To find which of 12 crystals of space group P3m1 has a Young's modulus within 8.0 GPa of 136.2 GPa, I calculated the candidates in turn with PET-OMAD-S, using UPET.

I already had the volume per atom of every candidate from previous calculations, listed below.

```
candidate   volume per atom (Å³)
Si3GeC2                    12.98
Al2InB3N6                   8.86
Pb4TeSe2S                  36.00
AlGa4InN6                  11.88
InBP2                      17.60
Si3Ge3PbC                  20.46
W5MoN6                     11.51
Mg2HgS3                    23.43
In6PN5                     16.90
CaMg2BiAs                  26.10
Mg2Zn2TeS3                 23.02
In2AsP                     26.80
```

I chose with one rule in mind: for crystals of space group P3m1, earlier results show the volume per atom and the Young's modulus mostly move in opposite directions, so a larger volume per atom points to a lower Young's modulus.

I started with CaMg2BiAs, whose Young's modulus came out at 66.5 GPa. That was too low. I tried InBP2 next, with a volume per atom of 17.60 Å³, which is smaller, and found 115.7 GPa. The last two points, on a straight line, suggest a volume per atom of about 14.06 Å³. Among those left, Si3GeC2 is nearest with 12.98 Å³. It came out at 138.1 GPa. That makes this the crystal I was after, matching 136.2 GPa closely enough.